Among 10 crystals of three elements, one with a band gap of 1.30 eV within 0.10 eV is sought. Each candidate is calculated separately using GLLB-SC in GPAW. The geometries were taken from earlier relaxations with r2SCAN. The mean atomic mass of each candidate is already known and is listed below.

```
candidate              mean atomic mass (u)
Zn2BeF6 (C222)                         28.2
LiMgAs (half-Heusler)                  35.4
ZnCd4Te5 (Imm2)                       115.3
Ga2HgSe4 (I-4)                         93.7
Ga2AsP (R3m)                           61.3
GeSiC2 (P-4m2)                         31.2
Zn2TeS (Cm)                            72.6
ZrSi2N4 (P2_1/m)                       29.1
Ga3BN4 (P-43m)                         34.5
CdPbSe2 (I4/mcm)                      119.4
```

The choice was guided by earlier results for crystals of three elements, in which a higher mean atomic mass mostly comes with a smaller band gap.

The search begins with LiMgAs, which gives 2.63 eV. Too high a value calls for a higher mean atomic mass. The next candidate, Ga2AsP with 61.3 u, gives 1.78 eV. From the last two results, a linear estimate gives roughly 75.9 u for the mean atomic mass. The candidate left that comes nearest is Zn2TeS (72.6 u). It gives 1.71 eV. The value exceeds the target. Next is Ga2HgSe4, whose mean atomic mass is higher, at 93.7 u. The result is 1.84 eV. For Ga2HgSe4, the result moved away from the target despite the rule of thumb. This indicates that mean atomic mass alone is not decisive. Because the result is too high, ZnCd4Te5 is calculated next, as its mean atomic mass of 115.3 u is higher. It gives 1.37 eV. The search ends here, as this crystal fits the target. In total, five runs were made.